# Finding the biaxial strain in the (001) plane that gives WB (I4_1/amd) a chosen mean nearest-neighbour distance

We look for the biaxial strain in the (001) plane at which WB (I4_1/amd) has a mean nearest-neighbour distance of 2.0793 Å, within 0.0020 Å, using MACE-MPA-0 in MACE. We can run the calculations at -3, -2, -1 and 0 %, and at no other settings.

At 0 %, the first result is 2.1106 Å. Because stretching a crystal usually moves its atoms apart, a value that is too high calls for -2 % next. This run gives 2.0789 Å. This is within the tolerance, so the search ends here.